# Volume per atom of Si7Ge2C5 (R3m) as a function of pressure

Calculations in the unnamed plane-wave code with r2SCAN+rVV10 are used here. They should find the pressure at which Si7Ge2C5 (R3m) reaches a volume per atom of 13.23 Å³, within 0.03 Å³. Each run must use one of the listed settings. These are 0, 1, 2 and 4 GPa.

The search begins at 2 GPa, with a result of 12.90 Å³. We know that pressure lowers the volume per atom. The current value is too low. This points to 1 GPa as the next setting. The result is 13.08 Å³. By a straight line through the last two points, the target lies at about 0.2 GPa. The run at 0 GPa, the nearest setting, gives 13.24 Å³. This is close enough to 13.23 Å³. The answer is 0 GPa, with 13.24 Å³, after three runs.